The question was at which strain along [001] under uniaxial stress the Fermi velocity of HgCdTe2 (P4/mmm) would come to 6.75 ×10⁵ m/s, with a tolerance of 0.01 ×10⁵ m/s. Calculations with PBE in GPAW 26.7.0 were used to answer it. The crystal structures had been relaxed beforehand with LDA. Only the settings -0.75, 0, +0.75 and +1.5 % were accessible to the calculations.

A first run was made at 0 %. It gave 6.89 ×10⁵ m/s.

This came out too high, but one run alone did not show the direction, so a second run followed at +1.5 %, giving 6.76 ×10⁵ m/s.

The value fell within the tolerance around the target of 6.75 ×10⁵ m/s, which ended the search.